# Finding the share of In replaced by Sc at which AlGa4In3As8 (Pm) reaches a wanted lattice parameter c

Here I determine the share of In replaced by Sc at which AlGa4In3As8 (Pm) reaches a lattice parameter c of 14.2628 Å, within 0.0050 Å, by calculation with r2SCAN in VASP. Only the following settings can be computed: 0, 33.3, 66.7 and 100 %.

I start at 0 %, which gives 14.2466 Å. Starting from the extreme setting gave a value that is too low, so I move inward to 33.3 %. The result is 14.2640 Å. That is close enough to the target of 14.2628 Å, and I stop. I estimate by interpolation between the runs that exactly 14.2628 Å corresponds to about 31.0 %.